# Tuning the minimum direct gap of Ga2O3 (R-3c) through the pressure

The aim of this part of the work was to locate the pressure for which the minimum direct gap of Ga2O3 (R-3c) equals 4.75 eV within a tolerance of 0.02 eV. The calculations were carried out with mBJ in VASP 6.6.1. Structural relaxation had been carried out separately with PBE before the properties were computed. Since runs are possible only at 0, 1.5, 3 and 6 GPa, the answer is restricted to these values.

An initial calculation at 6 GPa yields 5.06 eV. With the first run at the edge of the range giving too high a value, the search could continue in one direction only, and the run at 1.5 GPa then gave 4.83 eV. Drawing a straight line through the last two points suggests that the target is reached at roughly -0.1 GPa. At the nearest available setting, 0 GPa, the calculation yields 4.75 eV. The result is thus within the tolerance, and the search concluded after three runs in total.